## Searching crystals that contain sulfur for one with a wanted band gap

To find, among 9 crystals that contain sulfur, the one with a band gap of 1.264 eV, within 0.070 eV, I calculated the candidates one by one using B1WC in VASP. Before these calculations, the structures were relaxed with HSE06.

For every candidate the mean atomic mass was already available, as the table below shows.

```
candidate    structure  mean atomic mass (u)
CuInS2            R-3m                 60.62
GaAuS2           I-42d                 82.70
Mg5HgSe2S4        P3m1                 50.69
Ba2Ca2BiSbS       I4mm                102.52
ZrSiS4        I4_1/amd                 41.26
Ca2Pb2BiSbS       I4mm                122.48
AgGaS2           I-42d                 60.43
AlAgS2            P3m1                 49.74
MgSn2S3           Immm                 59.65
```

For crystals that contain sulfur, earlier results show the mean atomic mass and band gap mostly move in opposite directions: where the mean atomic mass is higher, the band gap is mostly smaller. That guided the choice.

1. I started with Ca2Pb2BiSbS, whose band gap came out at 1.158 eV.
2. To bring the value up, the next candidate needed a lower mean atomic mass, so I took Ba2Ca2BiSbS (102.52 u), which gave 1.225 eV.

That makes this crystal the one being looked for, and the search stops here.